Tuning the band gap of Ba2BiSbO6 (Fm-3m) by biaxial strain in the (001) plane

At which biaxial strain in the (001) plane does the band gap of Ba2BiSbO6 (Fm-3m) reach 1.365 eV, within 0.020 eV? PBEsol+D3 calculations in SIESTA 5.4.2 answer this. The entries for this crystal cover -1.2, 0, +1.2 and +2.4 % and no other settings.

Starting at 0 %, the run gives 1.411 eV. Above target, direction unknown: a run at -1.2 % gives 1.415 eV. The last step went the wrong way, so +1.2 %, on the other side, is next. It gives 1.334 eV. The target of 1.365 eV lies between the results for 0 % and +1.2 %, which are neighbouring settings, but neither result is within the tolerance. The closest is +1.2 %, with 1.334 eV. A straight line between the two results reaches the target at about +0.7 %.